This search seeks the biaxial strain in the (001) plane at which the density of Pd2Si (antifluorite) equals 8.497 g/cm³ within 0.005 g/cm³, computed with PET-OMat-S in UPET. Calculations are available only at 0, +0.5, +1 and +1.5 %.

Starting at +1.5 % gives 8.421 g/cm³. The current value is too low, and stretching a crystal usually lowers its density. The search therefore moves to +0.5 %, with 8.496 g/cm³. With this result within tolerance, the search for 8.497 g/cm³ ends.